Calculations with MACE-MPA-0+D3(BJ) in MACE 0.3.16 are used to find a share of Se replaced by S for InSe (R3m). At that setting, the lattice parameter c should equal 25.31 Å within 0.04 Å. Calculations are available only at the following settings: 0, 25, 50, 75 and 100 %.

We begin at 100 %. The result is 24.95 Å. The value from the first run is too low. That run used the outermost setting, so nothing lies further in that direction. We therefore turn to 50 %, and obtain 25.42 Å. Since the target falls between the values at 50 % and 100 %, the next setting is 75 %. It yields 25.23 Å. Neither 50 % nor 75 % gives a result within the tolerance, although the target of 25.31 Å lies between them. No other setting lies in between. The closest result is 25.23 Å, from 75 %. A straight line between the two points meets the target near 64 %.